Calculations with rev-vdW-DF2 in Quantum ESPRESSO 7.5 are used to find which of 14 crystals of space group P3m1 has a density of states near the Fermi level of 0.504 states/eV per atom to within 0.020 states/eV per atom, treating one candidate at a time. For all candidates, the mean atomic mass is available beforehand, as listed below.

| candidate | mean atomic mass (u) |
|---|---|
| Ge2SeS3 | 53 |
| RePbSe2S2 | 103 |
| PtMoTeSe3 | 109 |
| SiGe4C3 | 44 |
| TaPt2Te3Se3 | 132 |
| Mo3Ge2Sn2C3 | 71 |
| Al2CuGeS5 | 39 |
| Ti2TeSe3 | 77 |
| Al2B2AsN3 | 24 |
| Ge2Sn2Pb3C3 | 104 |
| TaWSe3S | 106 |
| TaSnSe2S2 | 87 |
| Ga2InSbN2 | 67 |
| ZrWSe2S2 | 83 |

The choice of the next candidate is guided by earlier results for crystals of space group P3m1, in which a higher mean atomic mass is mostly accompanied by a higher density of states near the Fermi level.

Beginning with Al2CuGeS5, the calculation yields a density of states near the Fermi level of 0.357 states/eV per atom. As the value is too low, a candidate with a higher mean atomic mass is selected, namely Ga2InSbN2, with 67 u. Its result is 0.195 states/eV per atom. The result for Ga2InSbN2 departs from the expected trend and lies further from the target. This indicates that the mean atomic mass alone does not govern the outcome. The search proceeds nonetheless. Since the value falls short of the target, the next candidate should have a higher mean atomic mass. The calculation for PtMoTeSe3, whose mean atomic mass is 109 u, gives 0.576 states/eV per atom. A straight line through the last two results puts the target at a mean atomic mass of about 101 u. Of the remaining candidates, RePbSe2S2 comes closest (103 u), and it gives 0.794 states/eV per atom. With RePbSe2S2, the search moved away from the target rather than toward it, in contradiction to the rule of thumb. Evidently more than the mean atomic mass is involved. The search is carried on from here. To bring the result down, a candidate with a lower mean atomic mass is needed. The next calculation is for Ti2TeSe3, with a mean atomic mass of 77 u, and gives 0.501 states/eV per atom. The crystal thus meets the target of 0.504 states/eV per atom, and the search concludes.